To find the strain along [100] under uniaxial stress at which TaNbO4 (P2_1/c) has a mean nearest-neighbour distance of 2.0353 Å (within 0.0005 Å), I did a series of SevenNet-0 runs with SevenNet. The set-up only allows runs at -3, -1.5, 0, +1.5 and +3 %, so I can't check any intermediate values.

To begin with I did a run at 0 % and got 2.0318 Å. So far the value had come out too low. As stretching a crystal usually moves its atoms apart, the sensible next step was +3 %, and that run gave 2.0394 Å. A straight line through the last two runs reaches the target at about +1.4 %. The nearest available setting is +1.5 %, which gave 2.0353 Å. That falls within the tolerance, so no further runs were needed.